# Setting the density of states near the Fermi level of MnAl2Co (P4/mmm) through the biaxial strain in the (110) plane

Using optB88-vdW in VASP, I looked for the biaxial strain in the (110) plane that brings the density of states near the Fermi level of MnAl2Co (P4/mmm) to 0.73 states/eV per atom, to within 0.01 states/eV per atom. The structures used here come from an earlier relaxation with PBEsol, not with the method used for these values. Keep in mind that we can run it at -2.4, -1.2, 0, +1.2 and +2.4 %, and at no other setting.

The first setting tried was 0 %, and it gave 0.65 states/eV per atom.

That is too low, and from one run alone it isn't clear which way to go, so the second run was at -1.2 %. It gave 0.63 states/eV per atom.

The result moved away from the target, so I went to the other side, to +2.4 %, which gave 0.73 states/eV per atom.

That meets the target within the tolerance, so there was no need to go further. In all, the search used three runs.